Goal: which of 11 gallium-doped crystals that contain selenium has a substitution energy of 0.40 eV, within 0.10 eV? Substitution energy calculated one candidate at a time, with r2SCAN in the unnamed plane-wave code. Below is the change in volume per atom for every candidate, taken from earlier calculations.

```
candidate,crystal structure,defect,change in volume (%)
Ge2SnTe2Se,Cm,"Ga-doped, cell of 24 atoms",-2.4
CaHgGeSe3,P-6,"Ga-doped, cell of 36 atoms",-1.9
ZnCdSeS,R3m,"Ga-doped, cell of 32 atoms",1.3
Cu2GeSe2S,Imm2,"Ga-doped, cell of 30 atoms",-0.5
HgPt2Se3,P-3m1,"Ga-doped, cell of 36 atoms",0.8
InAgSe2,I-42d,"Ga-doped, cell of 40 atoms",-1.2
ZnCu2SiSe4,I-4,"Ga-doped, cell of 32 atoms",1.4
Cd4Te3Se,Pm,"Ga-doped, cell of 32 atoms",-0.2
Zn7TeSe2S4,R3m,"Ga-doped, cell of 42 atoms",1.1
CuAgHgSiSe4,I-4,"Ga-doped, cell of 32 atoms",-0.5
ZnAg2GeSe4,I-4,"Ga-doped, cell of 40 atoms",-0.3
```

Earlier results on gallium-doped crystals that contain selenium: change in volume per atom and substitution energy mostly rise together. A larger change in volume per atom usually means a higher substitution energy. This guides which candidate to try.

Began with Ga-doped Zn7TeSe2S4, which gives 1.77 eV. The value is too high. With a smaller change in volume per atom of -0.5 %, Ga-doped Cu2GeSe2S is next and gives -1.24 eV. Linear estimate for change in volume per atom: 0.4 %. Ga-doped HgPt2Se3 is closest among those left, with 0.8 %. Value 0.47 eV. This is the one. We stop here.